A target formation energy among crystals of space group P-6m2 that contain hydrogen

Among 8 crystals of space group P-6m2 that contain hydrogen, the aim is to find one whose formation energy equals −0.48 eV/atom to within 0.02 eV/atom. Candidates are calculated one after another with PBEsol in Quantum ESPRESSO. The volume per atom of the candidates, as obtained in earlier calculations, is summarised in the following table.

| candidate | volume per atom (Å³) |
|---|---|
| Zn2PH | 15.7 |
| CaScGeH | 18.7 |
| CaScSiH | 18.5 |
| V4GeSn3H4 | 11.8 |
| V4Ge3SnH4 | 10.8 |
| YHSe | 16.0 |
| VSnH | 12.3 |
| BaScGeH | 21.9 |

Within crystals of space group P-6m2 that contain hydrogen, earlier results link a larger volume per atom to a smaller value of formation energy in most cases. The candidates are chosen accordingly. Starting with VSnH, the formation energy is found to be −0.06 eV/atom. Too high a value calls for a larger volume per atom, so Zn2PH (15.7 Å³) follows. It gives 0.14 eV/atom. The result for Zn2PH moved away from the target, against the rule of thumb, so the volume per atom does not account for everything. The search continues. To bring the value down, the next candidate is CaScGeH, with a larger volume per atom of 18.7 Å³. Its result is −0.59 eV/atom. The last two results, joined by a straight line, point to a volume per atom of about 18.2 Å³. CaScSiH, with 18.5 Å³, is the closest remaining candidate and gives −0.48 eV/atom. This is the crystal that was looked for, and the search ends.